For FeS (P4/nmm), the question is at which biaxial strain in the (001) plane the mean nearest-neighbour distance reaches 2.165 Å, within 0.001 Å. Calculations with PBE+D3(BJ) in GPAW answer it one run at a time. Only the following settings can be computed: -0.8, 0, +0.8 and +1.6 %.

We begin at +1.6 %, which gives 2.175 Å. It is known that stretching a crystal usually moves its atoms apart. Because the result obtained so far is too high, the next run uses +0.8 %, and it yields 2.171 Å. Still short of the target, we push on to 0 %. The run there yields 2.168 Å. If the result changed in a straight line, the target would lie at about -0.80 %. The run at -0.8 %, the nearest available setting, gives 2.165 Å. This is close enough to the target of 2.165 Å, so the search stops after four runs.